To find the biaxial strain in the (001) plane that gives AlN (rock salt) a maximum zone-centre phonon frequency without LO shift of 447.7 cm⁻¹ within 8.0 cm⁻¹, I ran MEAM calculations in LAMMPS. Runs are possible only at -3, -2, -1 and 0 %.

Run one, at -1 %: 505.6 cm⁻¹. The value lies above the target. To learn which way to go, a second run was made at -2 %, giving 560.6 cm⁻¹. The last two runs give a linear estimate of about +0.1 %. The next run is at 0 %, the nearest setting, and gives 448.3 cm⁻¹. The result is within the tolerance. The search is finished after three runs.